# How to pick, from crystals that contain vanadium, a crystal with a chosen longitudinal speed of sound

Which of 15 crystals that contain vanadium has a longitudinal speed of sound of 5.05 km/s, within 0.09 km/s? We calculate the longitudinal speed of sound with CHGNet 0.3.0 in the chgnet package, one candidate at a time.

We already have the mean atomic mass for all the candidates, as listed here.

```
candidate   structure  mean atomic mass (u)
NbVIr2O8         Immm                 54.69
V3GeS4O         P-6m2                 41.08
TaVO4           I-4m2                 49.31
Na2VOsO6          R-3                 38.31
VWO5           Pmn2_1                 44.97
VGaO4            Cmmm                 30.78
Li2NbVO6          R-3                 25.37
K2La2V3O10     I4/mmm                 39.34
HfV3O8           P2/m                 38.28
Cs3ScV2O8       P-3m1                 48.11
Ca2VSbO6       P2_1/c                 34.89
LaPrV2O6       P4/mmm                 47.77
TaNbVMoO8        Cmm2                 45.73
VRu         CsCl type                 76.01
Ba2VBiO6       P4/mmm                 63.06
```

When we look at earlier results for crystals that contain vanadium, a higher mean atomic mass tends to go with a lower longitudinal speed of sound. That gives us a sensible way to choose.

1. To begin, we take TaNbVMoO8, which gives 5.71 km/s.
2. The result is above the target. Following the rule of thumb, we move to a higher mean atomic mass and choose TaVO4 (49.31 u), which gives 5.44 km/s.
3. From a linear estimate through the last two points, the target lay near a mean atomic mass of 54.48 u. The nearest candidate left was NbVIr2O8, with 54.69 u. Its result was 5.55 km/s.
4. This is a reminder that a rule of thumb can fail: NbVIr2O8 took us further from the target. The mean atomic mass is not the only factor, so we keep searching. We are above the target, so we go to Ba2VBiO6, whose mean atomic mass of 63.06 u is higher. This gives 5.02 km/s.

This crystal matches the target closely enough, and the search is complete.